Which of 17 crystals that contain germanium has an effective hole mass of 5.24 mₑ, within 0.20 mₑ? The effective hole mass is calculated for one candidate at a time, with rev-vdW-DF2 in VASP.

For each candidate, the band gap was calculated earlier. These values appear below.

```
candidate    structure  band gap (eV)
Ge2NCl          Pmn2_1            0.8
Ge6Sn2SeS7          Cm            0.9
Ge3SnI8          P-6m2            1.2
GeSnBi4Te8        C2/m            0.4
MgGe2Sn3O6        P4mm            1.4
GeSn3Se4        Cmc2_1            0.6
SrGeS2          Pmc2_1            0.9
MgGeSn4O6         P4mm            0.8
GePbI2Cl2         R-3m            1.2
Ge3SnSe4           P-1            0.7
Sc2GeSb2Se7      P-3m1            0.4
MgHf2GeO6           R3            3.0
Ge3SnSe4S4          P1            1.2
MgTi2GeO6           R3            1.6
PdGeO3            C2/m            0.6
GeBiSbTe4         C2/m            0.3
Ge3PbSe4            Pm            0.6
```

In crystals that contain germanium, the band gap and the effective hole mass mostly rise together, as earlier results show. Those with a larger band gap thus tend to have a larger effective hole mass. This guided the search. SrGeS2 is calculated first. Its effective hole mass comes out as 0.48 mₑ. This falls short of the target. MgHf2GeO6 is chosen next, since its band gap of 3.0 eV is larger. The result is 5.19 mₑ. The crystal meets the condition. The search took two runs.